Which of 9 crystals of space group R3m has an elastic constant C33 of 129 GPa, to within 10 GPa? Candidates are calculated one after another with PET-MAD-S 1.6 in UPET. The following table lists the volume per atom of the candidates, taken from previous calculations.

```
candidate   volume per atom (Å³)
GaIn6Te6Se                29.017
Hg2NF                     19.309
Si4Ge7Sn3                 24.461
NaBiSeS                   25.483
Hf4TiC2N3                 11.593
GaB4N5                     6.897
Al7Sb6As                  28.567
Si9GeSn6                  25.532
Ca2ClF3                   16.774
```

In earlier results for crystals of space group R3m, those with a larger volume per atom have, for the most part, a lower elastic constant C33. The selection of candidates takes this into account.

For the first candidate, GaB4N5, the calculation yields 868 GPa. That is too high, so the next candidate has a larger volume per atom: Al7Sb6As, at 28.567 Å³. It gives 105 GPa. With the value too low, Si9GeSn6 is chosen next for its smaller volume per atom of 25.532 Å³. The calculation returns 125 GPa. With this result inside the tolerance, the crystal sought has been found after three runs.